This entry documents a search among 11 crystals of space group Cmcm for a maximum zone-centre phonon frequency without LO shift of 574.42 cm⁻¹ (tolerance 30.00 cm⁻¹), evaluating candidates individually with r2SCAN in the unnamed code.

Earlier calculations give the following values of mean nearest-neighbour distance for the candidates.

\begin{tabular}{lr}
\hline
candidate & mean nearest-neighbour distance (Å) \\
\hline
InI & 3.2181 \\
Na2WO4 & 1.9243 \\
ThCuAgS3 & 2.4944 \\
CdSeO4 & 1.7444 \\
Au2SiP2 & 2.2923 \\
InCl & 2.8152 \\
ZrPb2 & 3.0964 \\
RbBF4 & 1.6404 \\
BaCaSO & 2.5161 \\
MgGeO3 & 1.9288 \\
Zr3N2O3 & 2.1051 \\
\hline
\end{tabular}

The search draws on a tendency seen in earlier results for crystals of space group Cmcm, where those with a larger mean nearest-neighbour distance mostly have a lower maximum zone-centre phonon frequency without LO shift.

The search starts with Zr3N2O3, which gives 708.15 cm⁻¹. The value is above the target. Next comes a crystal with a larger mean nearest-neighbour distance: Au2SiP2, at 2.2923 Å. Its result is 569.11 cm⁻¹. This value lies within the tolerance, which identifies the crystal sought. The search stops after two runs.